Choosing among crystals that contain boron by their densities

Which of 11 crystals that contain boron has a density of 5.8 g/cm³, within 0.2 g/cm³? The density is calculated with PET-MAD-S 1.6 in UPET, one candidate at a time.

For all candidates, the mean atomic mass is known in advance:

| candidate | structure | mean atomic mass (u) |
|---|---|---|
| GaB4N5 | R3m | 18 |
| In3BP4 | P-43m | 60 |
| Re3B | Cmcm | 142 |
| B6AsN5 | Cm | 17 |
| Co2MoB4 | Immm | 37 |
| Sc2AlBN4 | Cm | 23 |
| GaBSbN | Pmn2_1 | 54 |
| InB4N5 | R3m | 23 |
| AlB4N5 | R3m | 14 |
| InB2N3 | Cm | 30 |
| GaBSbAs | R3m | 69 |

In crystals that contain boron, as earlier results show, the density is mostly higher where the mean atomic mass is higher. This points to which candidate to take. Our first choice is In3BP4, and its density is 4.7 g/cm³. To bring the value up, we pick a crystal whose mean atomic mass is higher: GaBSbAs, at 69 u. The result is 5.7 g/cm³. GaBSbAs meets the target with 5.7 g/cm³, after two runs.